Band gap of crystals of space group P-4m2: search for a target value

The task is to find which of 10 crystals of space group P-4m2 has a band gap of 0.612 eV, within 0.060 eV. The band gap is calculated for one candidate at a time with AM05 in VASP 6.6.1. Values of volume per atom for each candidate, from earlier calculations, are listed below.

```
candidate  volume per atom (Å³)
In3BP2N2                   16.6
RbYCdN2                    23.2
SiGe3                      22.3
CsYCdN2                    24.3
Zn2SO                      15.3
Ge3C                       17.1
YNbO4                      11.3
LuNbO4                     11.1
KYCdN2                     22.2
Ga3BP2N2                   13.3
```

The selection uses a trend from earlier results for crystals of space group P-4m2: where the volume per atom is larger, the band gap is mostly smaller.

The search starts with LuNbO4, which gives 1.395 eV.

The result exceeds the target. The next candidate has a larger volume per atom: Ge3C (17.1 Å³), which gives 0.000 eV.

Fitting a straight line to the last two points, the target corresponds to a volume per atom near 14.5 Å³. Zn2SO, at 15.3 Å³, is the nearest candidate left and yields 0.582 eV.

With this result the target of 0.612 eV is met. This is the crystal sought.